## The biaxial strain in the (001) plane at which ReMoO6 (P4/mmm) reaches a chosen strain normal to the plane

Using LDA in the unnamed code, I searched for the biaxial strain in the (001) plane at which the strain normal to the plane of ReMoO6 (P4/mmm) equals −0.28 %, within a tolerance of 0.03 %. The calculations can only be carried out at -2, -1, +1 and +2 %, so the answer is limited to these settings.

A first run at −1 % gave a value of 0.16 %. It is known that a crystal that is stretched in a plane usually gets thinner across it. As the value was too high, the next run used +2 %, and the result was −0.29 %. As this is within the tolerance, no further runs were needed. The search took two runs in total. An interpolation between the runs puts the setting for exactly −0.28 % at about +1.93 %.